# Selecting by Young's modulus from a set of crystals that contain cadmium

Which of 11 crystals that contain cadmium has a Young's modulus of 175.9 GPa, within 5.0 GPa? The Young's modulus is calculated with MACE-MPA-0 in MACE 0.3.16, one candidate at a time.

The table below lists the mean nearest-neighbour distance for each candidate, taken from earlier calculations.

```
candidate          mean nearest-neighbour distance (Å)
Mg2ZnCdO4 (Imm2)                                  2.11
Zn3CdTe2Se2 (Pm)                                  2.57
CdSnPb2Se4 (R3m)                                  3.00
In2CdGeO6 (P-6m2)                                 2.01
Cd2SeS (P-4m2)                                    2.62
CdCoO2 (R3m)                                      2.05
GaCd2CuSe4 (Cm)                                   2.51
In2Cd3Pt3 (Pmm2)                                  2.84
Eu3CdO4 (Pm-3m)                                   2.51
ZnAl3GaCdO8 (P-1)                                 1.89
Mg3Cd3Se4S2 (Cm)                                  2.55
```

Among crystals that contain cadmium, a larger mean nearest-neighbour distance mostly goes with a lower Young's modulus, according to earlier results. This helps us choose the next candidate.

We start with Eu3CdO4. The calculation gives 140.3 GPa. The result is below the target. The next candidate should have a smaller mean nearest-neighbour distance, so we take Mg2ZnCdO4 (2.11 Å) and obtain 176.3 GPa. This crystal meets the requirement, and we stop here after two runs.